## Adjusting the biaxial strain in its plane to set the minimum direct gap of Hf3SeS5 (single layer)

To find the biaxial strain in its plane for which the minimum direct gap of Hf3SeS5 (single layer) equals 1.702 eV within 0.004 eV, we run a series of PBEsol calculations in VASP. The calculations are limited to a fixed set of settings, namely -0.75, 0, +0.75 and +1.5 %.

At 0 %, the starting point, the result is 1.651 eV. This is too low, and a single run does not show which way to go, so a second run follows at −0.75 %. It gives 1.616 eV. From a linear estimate based on the last two runs, the target lies at about +1.09 %. Running at +0.75 %, the nearest available setting, yields 1.680 eV. A straight line through the last two runs reaches the target at about +1.27 %. The nearest available setting is +1.5 %, which gives 1.704 eV. With the result inside the tolerance around the target of 1.702 eV, the search is complete.